Finding the isotropic strain that gives NaCl (rock salt) the wanted volume per atom

In this exercise, the isotropic strain is varied until the volume per atom of NaCl (rock salt) lies within 0.07 Å³ of 23.65 Å³. The volume per atom is calculated with PBE in the unnamed code. The settings that can be run are -3, -2, -1.5, -1, 0, +0.5, +1, +1.5, +2, +2.5 and +3 %, and nothing in between.

A first calculation at 0 % yields 23.09 Å³.
So far the result is too low, and it is known that a stretched lattice has more volume per atom. The search therefore continues with +1 % and obtains 23.79 Å³.
With the target between the values at 0 % and +1 %, a run at +0.5 %, which lies between them, gives 23.44 Å³.
Between the neighbouring settings +0.5 % and +1 %, the results bracket 23.65 Å³, yet both miss the tolerance. Of the two, +1 % comes closest with 23.79 Å³. Interpolating linearly, the target would be reached near +0.80 %.